The aim was to identify the strain along [001] under uniaxial stress at which CdSnSe2 (P4/mmm) has a uniaxial stress of −1.56 GPa, within 0.30 GPa. To this end, r2SCAN calculations were carried out with VASP. Only the settings -2.4, -1.2, +1.2 and +2.4 % could be sampled in the calculations.

A first run at +2.4 % gave 2.37 GPa. The value obtained so far was too high. Since more stretching needs more tensile stress, the search moved to +1.2 %, which gave 1.28 GPa. Linear estimation from the last two runs gives approximately −1.9 %. The calculation was therefore performed at −2.4 %, the nearest setting available, and gave −3.24 GPa. A linear estimate from the previous two runs suggests −1.1 %. Accordingly, −1.2 % was chosen as the nearest available setting, yielding −1.49 GPa. This is within the tolerance, and the search was therefore ended.